The aim was to find which of 13 crystals of space group P4mm that contain germanium has a mean nearest-neighbour distance of 2.368 Å to within 0.030 Å. Candidates were calculated one after another with GPAW at the PBEsol level.

For each candidate, the mean atomic mass is already known and is given in the table below.

<table>
<tr><th>candidate</th><th>mean atomic mass (u)</th></tr>
<tr><td>GeSnTeSe</td><td>99</td></tr>
<tr><td>CeYCu4Si2Ge2</td><td>68</td></tr>
<tr><td>IrRuSiGe</td><td>99</td></tr>
<tr><td>CoRuSiGe</td><td>65</td></tr>
<tr><td>WMoSi2Ge2</td><td>80</td></tr>
<tr><td>NbWSi3Ge</td><td>72</td></tr>
<tr><td>Mn2AlGaGe2</td><td>59</td></tr>
<tr><td>Mg2ZnGeO4</td><td>31</td></tr>
<tr><td>TiGeO3</td><td>34</td></tr>
<tr><td>PdPtSiGe</td><td>101</td></tr>
<tr><td>SrTi2GeO6</td><td>35</td></tr>
<tr><td>RuWSi3Ge</td><td>74</td></tr>
<tr><td>CoPdSiGe</td><td>67</td></tr>
</table>

Earlier results for crystals of space group P4mm that contain germanium show that those with a higher mean atomic mass mostly have a larger mean nearest-neighbour distance. This trend was used to guide the choice of candidates.

Initially, CoPdSiGe was calculated, and its mean nearest-neighbour distance was found to be 2.416 Å. Since the value exceeded the target, CoRuSiGe, with a lower mean atomic mass of 65 u, was calculated next, yielding 2.368 Å. This crystal matches the target of 2.368 Å within the tolerance and was accordingly taken as the result of the search.